## YSc2InN4 (I-4m2): strain along [110] under uniaxial stress required for a given density

This report covers a search for the strain along [110] under uniaxial stress that gives YSc2InN4 (I-4m2) a density of 6.080 g/cm³ within 0.005 g/cm³, based on LDA calculations in CP2K. No settings other than -3, -2, -1 and 0 % can be run.

At 0 %, the first calculation yields 6.013 g/cm³. The result so far is too low, and stretching a crystal usually lowers its density. On that basis the search continues with -1 %, which returns 6.046 g/cm³.

A straight line through the last two runs reaches the target at about -2.0 %. The nearest available setting, -2 %, gives 6.080 g/cm³. The search ends here, since the result is close enough to the target. Total: three runs.

For reference, the following table gives every run made so far, in chronological order.

\begin{tabular}{lr}
\hline
strain (\%) & density (g/cm³) \\
\hline
0 & 6.013 \\
-1 & 6.046 \\
-2 & 6.080 \\
\hline
\end{tabular}